I looked for a crystal among 9 crystals that contain hafnium whose formation energy is −0.9911 eV/atom, allowing 0.1000 eV/atom either way, using LDA in ABINIT 10.8.3 on one candidate at a time. I list the mean nearest-neighbour distance of each candidate here, as known from earlier calculations.

```
candidate,mean nearest-neighbour distance (Å)
HfInAu2 (Heusler),2.8653
HfSeS (P3m1),2.5450
Hf3TiO8 (Pmm2),1.9938
ZrHfN2 (P-6m2),2.2365
HfZnAu2 (Heusler),2.7786
BaSrHf2O6 (P4/mmm),2.1981
SrHfSe3 (cubic perovskite),2.7524
ZrHf3O8 (P2/m),2.0537
SrCaHf2O6 (Imm2),2.1037
```

For crystals that contain hafnium, earlier results suggest that the formation energy is mostly higher when the mean nearest-neighbour distance is larger. I pick the next candidate with this in mind.

For ZrHf3O8, the first candidate, I get −3.8979 eV/atom. Too low, so I move to a larger mean nearest-neighbour distance and pick HfZnAu2 (2.7786 Å). The result is −0.5056 eV/atom. Going by a straight line through the last two results, the target lies near a mean nearest-neighbour distance of 2.6749 Å. The closest remaining candidate is SrHfSe3, at 2.7524 Å, which gives −1.4533 eV/atom. I made three runs in total and stop here. The mean nearest-neighbour distance of the wanted crystal should lie between 2.7524 Å and 2.7786 Å, according to the results and the guiding rule, yet no candidate left to try falls between those values. The closest I came was −1.4533 eV/atom, for SrHfSe3.